The question is this. Which of 15 crystals of space group C2/m has a volume per atom of 30.7 Å³, within 0.6 Å³? The volume per atom is calculated for one candidate at a time, with PBEsol in VASP. The mean atomic mass requires no new calculation. The table shows it for every candidate.

| candidate | mean atomic mass (u) |
|---|---|
| In2BiSbS4 | 86.08 |
| Zr2NbTe6 | 115.66 |
| Al6GaInN8 | 28.66 |
| Mg2Sb2O7 | 36.74 |
| Al5Ag | 40.46 |
| CuAg | 85.71 |
| Ti5Se2S2 | 51.27 |
| Zr2Ti2CoPt | 88.70 |
| FeCo6Pt7 | 126.79 |
| Mn3As2 | 62.93 |
| TaNb4C5 | 61.26 |
| HfMoO5 | 50.63 |
| LuYO3 | 62.37 |
| AlIn3S4 | 62.46 |
| Sn2Pb2Te3Se | 139.20 |

The choice is guided by a trend. For crystals of space group C2/m, those with a higher mean atomic mass mostly show a larger volume per atom. The first candidate is Ti5Se2S2. Its volume per atom comes out as 16.6 Å³. This is too low. The next candidate should have a higher mean atomic mass. We take FeCo6Pt7, with a mean atomic mass of 126.79 u. It gives 13.0 Å³. The rule of thumb fails for FeCo6Pt7. Its result lies further from the target. So the mean atomic mass is only a partial guide, and the search continues. Since the value is below the target, we turn to Sn2Pb2Te3Se, with a higher mean atomic mass of 139.20 u. It returns 30.9 Å³. The search is complete after three runs. This is the crystal sought.